At what biaxial strain in the (001) plane does the mean nearest-neighbour distance of Ba4AlSn3 (Pmm2) come to 3.325 Å, within 0.003 Å? Calculations with PBE in VASP answer this. Results are available solely for 0, +1.2, +2.4 and +3.6 %.

A first calculation at 0 % yields 3.288 Å. With the current value too low, the search moves to +2.4 %, because stretching a crystal usually moves its atoms apart. This setting gives 3.332 Å. As 0 % and +2.4 % bracket the target, the intermediate setting +1.2 % is chosen, with 3.315 Å. The search finds no suitable setting. Results for +1.2 % and +2.4 %, which are neighbours, bracket 3.325 Å without either falling within the tolerance. Interpolating linearly between them gives about +1.9 %, while the closest actual setting is +2.4 %, at 3.332 Å.